**Matching a target maximum zone-centre phonon frequency without LO shift across crystals of space group P2**

We search 13 crystals of space group P2 for one with a maximum zone-centre phonon frequency without LO shift of 418.5 cm⁻¹, within 20.0 cm⁻¹, and calculate each candidate in turn with PET-OMAD-S in UPET. For each candidate, we already know the mean nearest-neighbour distance from previous calculations. The table collects these values.

\begin{tabular}{lr}
\hline
candidate & mean nearest-neighbour distance (Å) \\
\hline
Zr3WSi5Ge3 & 2.640 \\
ZnCdW2O8 & 1.892 \\
TaAl2SbO8 & 1.903 \\
Ti3WSi5Ge3 & 2.545 \\
ZrTaWSi6 & 2.561 \\
WMoSi4 & 2.554 \\
TaAl2BiO8 & 1.911 \\
In7Cu2Ag2Au & 2.776 \\
Mg5ZnSeS5 & 2.411 \\
HfTiWSi6 & 2.546 \\
ZnHg5SeS5 & 2.461 \\
MgZnW2O8 & 1.878 \\
ZrTaNbSi6 & 2.585 \\
\hline
\end{tabular}

Earlier results for crystals of space group P2 show that those with a larger mean nearest-neighbour distance mostly have a lower maximum zone-centre phonon frequency without LO shift. We use this to guide the choice. We begin with ZrTaWSi6 and obtain a maximum zone-centre phonon frequency without LO shift of 396.7 cm⁻¹. We need a higher result, so we take Ti3WSi5Ge3, with a smaller mean nearest-neighbour distance of 2.545 Å. The calculation gives 403.5 cm⁻¹. This crystal matches the target of 418.5 cm⁻¹, and the search ends.